The search covers 8 crystals of space group Cm, looking for one with a transverse speed of sound of 2.543 km/s, within 0.070 km/s. Each candidate is calculated separately with SevenNet-l3i5 in SevenNet.

The table shows the volume per atom for every candidate, taken from earlier calculations.

<table>
<tr><th>candidate</th><th>volume per atom (Å³)</th></tr>
<tr><td>Ga4In2As5P</td><td>25.1</td></tr>
<tr><td>Mg4TeSeS2</td><td>26.6</td></tr>
<tr><td>NiCuAgPd</td><td>14.2</td></tr>
<tr><td>Na6ZnAlSn</td><td>28.4</td></tr>
<tr><td>MgZnSi2O6</td><td>9.8</td></tr>
<tr><td>Sc2AlGaN4</td><td>10.5</td></tr>
<tr><td>Ga4In4As3P5</td><td>24.7</td></tr>
<tr><td>Sc2SiGeO7</td><td>12.3</td></tr>
</table>

Earlier results for crystals of space group Cm show that those with a larger volume per atom mostly have a lower transverse speed of sound. This guides the choice of the next candidate. For Mg4TeSeS2, the first candidate, the result is 2.420 km/s. Since the result is too low, the search turns to Ga4In4As3P5, whose volume per atom is smaller at 24.7 Å³. Its result is 2.723 km/s. A straight-line estimate from the last two runs calls for a volume per atom of around 25.8 Å³. Next comes Ga4In2As5P, the nearest remaining candidate at 25.1 Å³, which gives 2.428 km/s. With a target of 2.543 km/s, the search comes up empty. Judging by the results and the rule that shaped the search, a suitable crystal would need a volume per atom between 24.7 Å³ and 25.1 Å³. Among the candidates not yet tried, none lies in that band. The nearest result remains that of Ga4In2As5P, at 2.428 km/s.